Among 15 crystals that contain hafnium, one was sought whose band gap came to 2.15 eV, to within 0.20 eV. The candidates were calculated one by one with MS2, using VASP 6.6.1. Before these calculations, the structures had been relaxed with a different method, PBEsol. The table below lists the mean atomic mass of the candidates, which was known before the search began.

| candidate | mean atomic mass (u) |
|---|---|
| ZrHf3O8 (P-42m) | 62.89 |
| KScHf2O6 (P4/mmm) | 53.70 |
| Sr2HfTiO6 (P4/mmm) | 49.76 |
| HfMoN2 (P-6m2) | 75.61 |
| HfTi2VO8 (Cmm2) | 37.76 |
| BaHf2PbO6 (Pmm2) | 79.75 |
| ZrHf2TiO8 (Pm) | 52.01 |
| Ba2Hf2S3O3 (Fmmm) | 77.58 |
| HfTaC2 (P-4m2) | 95.87 |
| Ce2HfO6 (P-3m1) | 61.64 |
| BaSrHfPbO6 (P4_2/mmc) | 70.66 |
| Hf3TaC4 (P-43m) | 95.56 |
| HfO2 (rutile) | 70.16 |
| HfSi5N8 (I-4) | 30.78 |
| HfTaNbC3 (I4mm) | 81.40 |

The selection was guided by earlier results for crystals that contain hafnium, in which the band gap was mostly smaller where the mean atomic mass was higher.

1. The first crystal calculated was ZrHf2TiO8. Its band gap came out at 3.49 eV.
2. Too high a value led to HfO2, whose mean atomic mass of 70.16 u was higher. The calculation gave 4.17 eV.
3. With HfO2, the search moved away from the target, contrary to the rule of thumb. The mean atomic mass clearly did not account for everything, and the search continued. As the value was above the target, Hf3TaC4 was calculated next, having a higher mean atomic mass, 95.56 u. It gave 0.00 eV.
4. A straight line through the two most recent results met the target at a mean atomic mass of about 82.46 u. Since HfTaNbC3 came nearest with 81.40 u, it was taken next and gave 0.00 eV.
5. As the value was below the target, BaSrHfPbO6 was calculated next, having a lower mean atomic mass, 70.66 u. It gave 2.04 eV.

This result met the target of 2.15 eV within the tolerance, so the crystal sought had been identified after five runs.